## Search over thickness of a film with (001) faces for a target net spin moment per atom in CoRh (C2/m)

For CoRh (C2/m) we set out to find the thickness of a film with (001) faces at which its net spin moment per atom reaches 1.23 μB, within 0.01 μB, by calculation with PBEsol in the unnamed code. The set of settings we were able to run comprises 3.9, 7.9, 11.8 and 15.8 Å and nothing else.

The first run, at 15.8 Å, gave 1.15 μB.

Since the first result was too low and had come from a setting at the edge of the range, every remaining candidate lay on a single side of it. The search moved to 7.9 Å, and this run gave 1.23 μB. Since this is within the tolerance, the search was complete.